We calculate the band gap of 12 crystals of space group Fm-3m that contain chlorine one after the other with PBEsol in ABINIT, until a value lies within 0.100 eV of 1.186 eV. Earlier calculations give the volume per atom of each candidate, listed below.

```
candidate,volume per atom (Å³)
Cs2YAgCl6,29.60
Na2PbClF6,20.55
Rb2PbClF6,21.62
Cs2InAgCl6,28.01
Cs2ScTlCl6,32.67
Cs2PbClF6,22.39
Cs2AgSbCl6,29.56
Rb2ZrCl6,28.76
Cs2AgBiCl6,30.47
K2PbClF6,21.16
Rb2ScTlCl6,32.25
Cs2ZrCl6,31.36
```

For crystals of space group Fm-3m that contain chlorine, earlier results indicate that the band gap is mostly larger where the volume per atom is larger. The choice of candidates follows this trend.

The first candidate is Cs2ZrCl6, with a band gap of 3.643 eV. That is too high, so a crystal with a smaller volume per atom comes next: Cs2PbClF6, with a volume per atom of 22.39 Å³. It gives 0.000 eV. The result falls short of the target. Moving to a larger volume per atom, we take Cs2InAgCl6 (28.01 Å³), which gives 0.776 eV. A linear estimate from the last two results points to a volume per atom near 30.98 Å³. The closest remaining candidate is Cs2AgBiCl6, at 30.47 Å³, with 1.589 eV. From a straight line through the last two points, the target lies at a volume per atom of about 29.25 Å³, so Cs2AgSbCl6, the nearest remaining candidate at 29.56 Å³, is next and gives 1.128 eV. This is the crystal the search was looking for.